The share of Ir replaced by Rh that gives Ir (fcc) a chosen lattice parameter a

Here, PBEsol calculations in VASP locate the share of Ir replaced by Rh that gives Ir (fcc) a lattice parameter a of 3.825 Å to within 0.003 Å. Only the settings 0, 25, 50 and 75 % are available for this search.

The search begins at 50 %, which yields 3.805 Å. The result lies below the target. A second run at 75 % shows the direction and gives 3.792 Å. The last two runs, joined by a straight line, point to about 12 %. The search takes 0 %, the nearest available, and obtains 3.833 Å. By a linear estimate from the last two runs, the target lies at about 15 %. At the nearest setting, 25 %, the result is 3.819 Å. No available setting meets the target of 3.825 Å. It lies between the results for the neighbouring settings 0 % and 25 %, neither of which comes close enough. The nearer one, 25 %, gives 3.819 Å, and linear interpolation places the target near 14 %.